Using rigid-ion Morse in LAMMPS 22 Jul 2025, we look for the biaxial strain in the (0001) plane that brings the mean nearest-neighbour distance of MgZnO2 (P3m1) to 1.9637 Å, within 0.0010 Å. Only the settings -2, -1, 0, +1 and +2 % are available for runs.

The first run, at 0 %, gives 1.9721 Å. So far the result is too high, and we know that stretching a crystal usually moves its atoms apart. That points to -1 % as the next setting. It gives 1.9667 Å.

A linear estimate from the last two runs gives about -1.6 %. The nearest setting we can use is -2 %, and it yields 1.9609 Å. The target of 1.9637 Å sits between the values for the adjacent settings -2 % and -1 %, and neither lies within the tolerance. The search therefore stops with no setting found. The best of the two is -2 %, at 1.9609 Å, and linear interpolation suggests the target would be reached at about -1.5 %.